The electron affinity of 9 films that contain tellurium is calculated one by one with HSE06 (VASP) until one reaches 2.651 eV within 0.050 eV. Crystal structures were relaxed with PBEsol before these calculations.

Candidates with their band gap, as calculated before:

```
candidate         crystal structure                    film  band gap (eV)
CaCdTe2(110)                      –  9 Å, Cd at the surface           0.83
ZnCd2Te3(11-20)                P3m1                   6.7 Å           2.33
Mg4TeSeS2(11-20)               P3m1                   6.3 Å           3.45
Sc2GeTe4(100)                 I-4m2                  11.7 Å           1.07
KNaLi2Te2(110)                 Pmma                   7.0 Å           2.50
Cd3TeSeS(11-20)                P3m1                   8.7 Å           2.28
CaTe(001)                 rock salt                  15.7 Å           2.45
Ge4SnTe4S(11-20)                R3m                   8.4 Å           1.09
HgTe(11-20)                wurtzite                   9.2 Å           1.47
```

Among films that contain tellurium, those with a larger band gap have mostly had a smaller electron affinity in earlier results, so the search uses band gap as a guide.

Began with KNaLi2Te2(110), which gives 2.418 eV. Below target, so smaller band gap next: Cd3TeSeS(11-20), band gap 2.28 eV, gives 3.807 eV. Estimate by straight line: band gap ≈ 2.46 eV. Next CaTe(001) (2.45 eV): 2.626 eV. This is the crystal sought. Search closed.